**A search among crystals of space group P-6m2 that contain copper for a given c-axis Drude plasma energy**

Among 10 crystals of space group P-6m2 that contain copper, a crystal is sought whose c-axis Drude plasma energy lies within 0.1 eV of 4.4 eV. The c-axis Drude plasma energy is obtained candidate by candidate from PBEsol calculations in the unnamed plane-wave code.

The volume per atom of each candidate is known from earlier calculations and is listed below.

| candidate | volume per atom (Å³) |
|---|---|
| InCuPd2 | 15.57 |
| TiTaCu2 | 14.48 |
| TiNbCu2 | 14.34 |
| Cu2PdSn | 16.42 |
| InCu2Ag | 17.31 |
| InCuSn2 | 22.75 |
| HfTaCu2 | 15.69 |
| ZrTaCu2 | 15.80 |
| Cu2AgSb | 17.35 |
| AlCu2Ag | 15.74 |

The choice among the candidates draws on earlier results for crystals of space group P-6m2 that contain copper, in which those with a larger volume per atom mostly also have a higher c-axis Drude plasma energy.

The first candidate is AlCu2Ag, whose c-axis Drude plasma energy comes out as 7.4 eV. The last result is too high, so a crystal with a smaller volume per atom was taken next: TiTaCu2, with a volume per atom of 14.48 Å³. It gave 4.8 eV. Because the result is too high, a candidate with a smaller volume per atom followed, namely TiNbCu2 with 14.34 Å³. The calculated value is 4.4 eV. This crystal is therefore the one sought, and the search is concluded after three runs.